Screening single layers that contain arsenic by electron affinity

We ask which of 9 single layers that contain arsenic has an electron affinity of 3.410 eV, within 0.060 eV. We compute the electron affinity for one candidate at a time with HSE06@PBE in GPAW. We used structures relaxed previously with r2SCAN+D3(BJ).

For each candidate, the band gap is known from previous calculations. These values are shown below.

```
candidate	band gap (eV)
AsPO4	6.4
As2Te3	0.9
As2S3	3.2
SbAsO4	5.1
AsPTe3	0.7
B2AsN	2.2
GeAs	2.1
GeAsSe	2.7
As2O3	5.3
```

Among single layers that contain arsenic, those with a larger band gap mostly have a smaller electron affinity, according to earlier results. The search uses this trend.

We start with As2Te3, which gives 3.964 eV. This exceeds the target. The next candidate has a larger band gap. We choose B2AsN, with 2.2 eV, which yields 3.542 eV. A straight line through the last two results puts the target at a band gap of about 2.6 eV. Among the remaining candidates, GeAsSe comes nearest, at 2.7 eV. It gives 3.432 eV. The search is complete after three runs, as this crystal meets the target within the tolerance.